For Sr2HfSnO6 (I4/m), where does the volume per atom hit 13.25 Å³, to within 0.01 Å³, as we vary the biaxial strain in the (001) plane? We find out with PBEsol in VASP. What we have to work with is a fixed set of settings, namely -1.5, -1, -0.5 and 0 %.

First we try 0 %. That gives 13.35 Å³. The value so far is too high, and since stretching a crystal usually gives it more volume, the next setting to try is −1 %, which gives 13.16 Å³. A straight line through the last two runs reaches the target at about −0.53 %. The nearest setting we can use is −0.5 %, and it gives 13.25 Å³. This lands close enough to 13.25 Å³, so we are done after three runs.

To keep track of everything, the table below collects every run described above, in the order it was made.

```
strain (%),volume per atom (Å³)
0,13.35
-1,13.16
-0.5,13.25
```